For Cu2SnS3 (Cc), the question is at which biaxial strain in the (001) plane the in-plane stress reaches 3.174 GPa, within 0.300 GPa. Calculations with LDA in CP2K 2026.2 answer it one run at a time. It helps to keep in mind that the calculations cover just -2, -1, +1 and +2 %, and nothing beyond these settings.

Starting at -2 %, the calculation returns -3.177 GPa. It is known that more stretching needs more tensile stress. Because the result obtained so far is too low, the next run uses +1 %, and it yields 1.521 GPa.

If the result changed in a straight line, the target would lie at about +2.1 %. The run at +2 %, the nearest available setting, gives 2.971 GPa. The value now falls within the accepted range around the target, so the search is complete after three runs.